### Which pressure gives AlGa7N8 (Cm) the minimum direct gap we want?

The task is to find the pressure at which AlGa7N8 (Cm) has a minimum direct gap of 2.38 eV, within 0.01 eV. I use PBEsol in SIESTA 5.4.2 for the calculations. I took crystal structures that had already been relaxed with r2SCAN. You can choose among 0, 2, 4, 6 and 8 GPa, since these are the settings at which runs can be done.

Starting at 0 GPa, I obtain 2.18 eV. My first run already used a setting at one end of the range, and its value came out too low. That leaves only settings on one side, so I try 4 GPa next. It gives 2.32 eV. The linear estimate from the last two runs is about 5.7 GPa. I use 6 GPa, the nearest available setting, which gives 2.38 eV. The result lies within the tolerance, so I am done after three runs.